This search looks among 14 crystals of space group I-42m that contain oxygen for one whose density is 5.55 g/cm³ within 0.09 g/cm³, calculating candidates one by one with SevenNet-0 in SevenNet 0.13.0. The following table collects the mean atomic mass, which is known in advance for all candidates.

| candidate | mean atomic mass (u) |
|---|---|
| KLaHf2O6 | 63.10 |
| SrZrAl2O6 | 32.88 |
| ZrAl2PbO6 | 44.84 |
| CaAg2SiO4 | 43.49 |
| BaSrRu2O6 | 52.31 |
| BaCaRu2O6 | 47.55 |
| InAgSn2O6 | 55.61 |
| BaCaHf2O6 | 63.04 |
| BaHfTi2O6 | 50.75 |
| SrCaRu2O6 | 42.58 |
| K2CaSiO4 | 26.29 |
| ZrSn3O8 | 47.95 |
| BaHf2SnO6 | 70.90 |
| SrSn2PbO6 | 62.82 |

The choice of candidates was guided by earlier results for crystals of space group I-42m that contain oxygen, in which a higher mean atomic mass mostly came with a higher density.

The first candidate is BaCaHf2O6, whose density comes out as 7.50 g/cm³. The result is above the target, so ZrAl2PbO6, with a lower mean atomic mass of 44.84 u, is calculated next and gives 7.02 g/cm³. To bring the result down, we choose a crystal with a lower mean atomic mass, SrZrAl2O6 at 32.88 u, which gives 5.24 g/cm³. To raise the result, we choose a crystal with a higher mean atomic mass, SrCaRu2O6 at 42.58 u, which gives 5.81 g/cm³. The guiding rule, applied to the results gathered so far, narrows the mean atomic mass of the wanted crystal to the range from 32.88 u to 42.58 u. None of the candidates left to try falls within it, so the screening stops short of its aim, the nearest value being the 5.81 g/cm³ found for SrCaRu2O6.